# The biaxial strain in the (0001) plane at which Sc2TiGeO6 (R3) reaches a chosen band gap

The task was to determine the biaxial strain in the (0001) plane that brings the band gap of Sc2TiGeO6 (R3) to 1.895 eV within 0.004 eV. I used PBE+U in VASP for this. The structures were not relaxed in these calculations but had been relaxed with LDA before. Runs are possible only at the following settings: -1, 0, +1 and +2 %.

The calculation at −1 %, the first of the series, gave 1.812 eV.

+1 % was tried next, because the first run, made at the end of the range of settings, gave a value that was too low and left candidates on one side only. It gave 1.887 eV.

Since the last step helped but did not go far enough, I continued to +2 %, which gave 1.897 eV.

As this is within the tolerance, no further runs were needed. The search took three runs in total.

The following table summarises each run in turn, from first to last.

| strain (%) | band gap (eV) |
|---|---|
| −1 | 1.812 |
| 1 | 1.887 |
| 2 | 1.897 |